### Finding the biaxial strain in the (001) plane that gives Al2In4SbAs5 (Cm) a chosen in-plane stress

The aim is to find the biaxial strain in the (001) plane at which the in-plane stress of Al2In4SbAs5 (Cm) reaches 0.703 GPa, within 0.100 GPa. Calculations with r2SCAN in VASP are used to answer this. At settings other than -1.5, -0.75, +0.75 and +1.5 %, no runs could be done.

The search begins at -0.75 %, and the result there is -0.719 GPa. Up to this point the value was too low. It is known that more stretching needs more tensile stress, so the search moved to +1.5 % and obtained 1.320 GPa. A linear estimate from the last two runs puts the target at about +0.82 %, so the next run is at +0.75 %, the nearest setting available. It gives 0.671 GPa. This meets the target within the tolerance, which ended the search.

The following table gives every run from this section in the order of calculation.

```
strain (%)  in-plane stress (GPa)
-0.75                      -0.719
1.5                         1.320
0.75                        0.671
```